The task is to find the biaxial strain in the (0001) plane at which Bi2TeSeS (R3m) has an in-plane stress of 0.77 GPa, to within 0.08 GPa. The answer is sought through PBE+D3(BJ) calculations in VASP. Results can be obtained at -1, -0.5, +0.5 and +1 % and at no other setting.

A first run at −1 % gives −0.84 GPa. It is known that more stretching needs more tensile stress. With the current value too low, the appropriate next setting is therefore +0.5 %, giving 0.40 GPa. Linear estimation from the last two runs suggests +0.95 %. Taking the nearest available setting, +1 %, one obtains 0.79 GPa. This falls within the tolerance of the target, so the search ends.